We determine the biaxial strain in the (0001) plane at which the mean nearest-neighbour distance of ZnBeO2 (P3m1) reaches 1.740 Å, within 0.001 Å, using PBE calculations in VASP. Calculations are available only at -1.5, -0.75, 0, +0.75 and +1.5 %.

Starting at 0 %, we obtain 1.733 Å. It is known that stretching a crystal usually moves its atoms apart. As the result was too low, the search moved to +0.75 % and obtained 1.736 Å. Drawing a straight line through the last two results gives about +1.75 % for the target. At +1.5 %, the nearest setting available, the result is 1.740 Å. The result meets the target of 1.740 Å within the tolerance, ending the search after three runs.